**Screening films with (11-20) faces for a target electron affinity**

Which of 8 films with (11-20) faces has an electron affinity of 3.876 eV, within 0.030 eV? Candidates are calculated one at a time with PBE+D3(BJ) in VASP. Crystal structures come from a prior relaxation with PBEsol.

Each candidate's band gap, as obtained in earlier calculations, is given here.

\begin{tabular}{lrrr}
\hline
candidate & crystal structure & film & band gap (eV) \\
\hline
Mg2Zn3S5(11-20) & R3m & 7.7 Å & 2.871 \\
ZnGeAs2(11-20) & R3m & 8.0 Å & 0.225 \\
Ga3SbAs2(11-20) & P3m1 & 8.3 Å & 0.820 \\
SiSn3(11-20) & P3m1 & 8.8 Å, H-capped & 1.170 \\
SiGe2Sn(11-20) & R3m & 8.2 Å, H-capped & 1.043 \\
GaP(11-20) & wurtzite & 7.7 Å & 1.727 \\
Zn3Hg2SeS4(11-20) & R3m & 7.9 Å & 1.645 \\
CdZnS2(11-20) & P3m1 & 7.9 Å & 2.228 \\
\hline
\end{tabular}

Earlier results for films with (11-20) faces indicate that those with a larger band gap mostly have a smaller electron affinity, and the search uses this. Run 1: ZnGeAs2(11-20), giving 4.607 eV. Since the value is too high, the next candidate is Zn3Hg2SeS4(11-20), whose band gap is larger (1.645 eV). Result: 4.263 eV. Next, with a larger band gap: CdZnS2(11-20) (2.228 eV), giving 3.882 eV. This crystal is the match, found after three runs.